## A crystal with the wanted mean nearest-neighbour distance among crystals of four elements

I looked for a mean nearest-neighbour distance of 2.47 Å, within 0.02 Å, among 9 crystals of four elements. Each candidate was calculated in turn, using PBEsol in Quantum ESPRESSO.

These are the known mean atomic masses of the candidates:

```json
[
  {"candidate": "GeSnPCl (R3m)", "mean atomic mass (u)": 64.4},
  {"candidate": "Ti4AlSiC2 (Pm)", "mean atomic mass (u)": 33.8},
  {"candidate": "CdHg7Te2S6 (P3m1)", "mean atomic mass (u)": 122.8},
  {"candidate": "CoNiPtW (Pmmm)", "mean atomic mass (u)": 124.1},
  {"candidate": "GaTlAsP (I-4m2)", "mean atomic mass (u)": 95.0},
  {"candidate": "SnPbB2O6 (R-3)", "mean atomic mass (u)": 44.4},
  {"candidate": "Al2InSbAs2 (I-4m2)", "mean atomic mass (u)": 73.4},
  {"candidate": "Zr2HfRuN2 (Amm2)", "mean atomic mass (u)": 81.7},
  {"candidate": "ZrHf2SnO8 (Immm)", "mean atomic mass (u)": 57.9}
]
```

Earlier results help here. For crystals of four elements, those with a higher mean atomic mass mostly show a larger mean nearest-neighbour distance. So the mean atomic mass guides the search.

I started with CoNiPtW, which gave 2.56 Å. That is too high, so I picked a crystal with a lower mean atomic mass: CdHg7Te2S6, at 122.8 u. It gave 2.57 Å. That didn't follow the rule. The result for CdHg7Te2S6 moved away from the target, so more than mean atomic mass matters here. I kept going. Since the result is too high, the next candidate should have a lower mean atomic mass. We choose GaTlAsP, with 95.0 u, and obtain 2.47 Å. This one fits, so I stopped here.